The problem is to find which of 12 crystals that contain antimony has a transverse speed of sound of 2.268 km/s, within 0.040 km/s. The transverse speed of sound is calculated with r2SCAN in the unnamed code, for one candidate at a time.

We begin from the values of mean nearest-neighbour distance found in earlier calculations, which are given for each candidate in the table.

| candidate | structure | mean nearest-neighbour distance (Å) |
|---|---|---|
| Gd4BiSbN4 | P4/mmm | 2.542 |
| BaCa3Sb2O | I4mm | 2.776 |
| LaAuSb2 | P4/nmm | 3.034 |
| In2CuSbSe2 | I-4m2 | 2.585 |
| Na2SrCdSb2 | Pmc2_1 | 3.095 |
| Cs2InSbBr6 | Fm-3m | 3.097 |
| BaNa2CdSb2 | Pmc2_1 | 3.152 |
| AlGa3In2Sb6 | P3m1 | 2.687 |
| NaMgSb | P4/nmm | 2.985 |
| Al2In2SbAs3 | Pm | 2.526 |
| Ga4SbAs2P | P3m1 | 2.450 |
| MnPdSb | half-Heusler | 2.687 |

The choice is guided by a tendency seen in earlier results for crystals that contain antimony: a larger mean nearest-neighbour distance mostly goes with a lower transverse speed of sound. The first calculation, for BaCa3Sb2O, yields a transverse speed of sound of 2.467 km/s. The value lies above the target, which points to a crystal with a larger mean nearest-neighbour distance. For NaMgSb, with 2.985 Å, the result is 2.288 km/s. The result matches the target of 2.268 km/s within the tolerance, so this is the crystal we were looking for.